A screen of crystals of two elements for a chosen band gap

The task is to find, among 13 crystals of two elements, a crystal with a band gap of 12.09 eV within 0.40 eV. We calculate one candidate after another with DD-r2SCANH, using VASP. Before these calculations, we relax the crystal structures with HSE06+D3. The table below lists the known mean atomic mass of each candidate.

| candidate | structure | mean atomic mass (u) |
|---|---|---|
| Se2C | rutile | 56.65 |
| CS2 | rutile | 25.38 |
| Te2C | Pa-3 | 89.07 |
| Te2C | P4_2/mnm | 89.07 |
| InSe | P6_3/mmc | 96.90 |
| CS2 | Cmce | 25.38 |
| CS2 | Pa-3 | 25.38 |
| MoSe2 | P6_3/mmc | 84.63 |
| Se2C | Cmce | 56.65 |
| MoS2 | R3m | 53.36 |
| CO2 | Pa-3 | 14.67 |
| SnS2 | P6_3mc | 60.94 |
| CO2 | Pnma | 14.67 |

Earlier results show a trend for crystals of two elements. When their mean atomic mass is higher, their band gap is mostly smaller, so I let this guide the choice. The first candidate is CS2 (Cmce), and its band gap is 5.78 eV. Since the last value is too low, the next candidate is CO2 (Pa-3), with a lower mean atomic mass of 14.67 u. We obtain 12.23 eV. The result falls within the tolerance, so this is the crystal the search is after.